The objective was a formation energy of −2.856 eV/atom, within 0.100 eV/atom, from one of 11 crystals that contain scandium. Candidates were calculated one after another in VASP with PBEsol. Earlier calculations had given the following values of mean nearest-neighbour distance for the candidates.

| candidate | mean nearest-neighbour distance (Å) |
|---|---|
| Sc2TiBiO6 (R3) | 2.0380 |
| ScTaO4 (P-4m2) | 2.0150 |
| Sc12MnCoTe4 (P-62m) | 2.7957 |
| Mg2Sc3GaO8 (R-3m) | 2.0216 |
| LaScAlBiO6 (I-4) | 2.0248 |
| Sc4CdPb (P-6m2) | 2.9528 |
| Sc2Zr4GaTe2 (Amm2) | 2.8201 |
| YSc2Al3N6 (Amm2) | 2.0547 |
| Mg2ScPO2 (I4/mmm) | 2.1488 |
| Y2Sc2InN5 (P1) | 2.2743 |
| Sc2Ga3Sb5 (Imm2) | 2.6917 |

For crystals that contain scandium, earlier results indicated that the formation energy was mostly higher where the mean nearest-neighbour distance was larger. The search made use of this.

The initial candidate, Sc12MnCoTe4, yielded a formation energy of −0.672 eV/atom. Since the value exceeded the target, Sc2TiBiO6 was chosen for its smaller mean nearest-neighbour distance of 2.0380 Å. The result was −2.832 eV/atom. This crystal matched the requirement, and the search ended after two runs.